## Searching crystals that contain zirconium for a chosen formation energy

The goal was to find, among 13 crystals that contain zirconium, a crystal with a formation energy of -1.230 eV/atom, give or take 0.100 eV/atom. Candidates were calculated one by one with LDA in CP2K 2026.2. Below are the candidates together with their mean nearest-neighbour distance, as found in earlier calculations.

```
candidate,mean nearest-neighbour distance (Å)
Zr2CN (Pmmn),2.273
Zr5SiSb3 (P6_3/mcm),2.789
ZrTi2VSi4 (Pmm2),2.534
Zr4N3 (R3m),2.240
ZrTiC2 (R-3m),2.203
ZrNi3 (Cu3Au type),2.585
ZrMn2PbO6 (R3),1.981
ZrMoS4 (Pmmn),2.424
Zr3TiO8 (P-43m),1.982
Zr4Te3Se3S2 (P3m1),2.678
MgZrB2O6 (R-3),1.521
ZrMoCN (P3m1),2.202
ZrO2 (P2_1/c),2.070
```

Previous calculations on crystals that contain zirconium had shown a tendency for the formation energy to be higher when the mean nearest-neighbour distance was larger. That tendency guided which candidate came next.

First came Zr4N3, and its formation energy turned out to be -1.937 eV/atom.

With the result too low, the next pick was ZrTi2VSi4, whose mean nearest-neighbour distance was larger at 2.534 Å. It gave -0.506 eV/atom.

A straight line through the last two results put the target at a mean nearest-neighbour distance of about 2.385 Å. Of the remaining candidates, ZrMoS4 came nearest, with 2.424 Å, and it gave -1.240 eV/atom.

That was close enough to -1.230 eV/atom, so this crystal was the one the search had been looking for. It took three runs.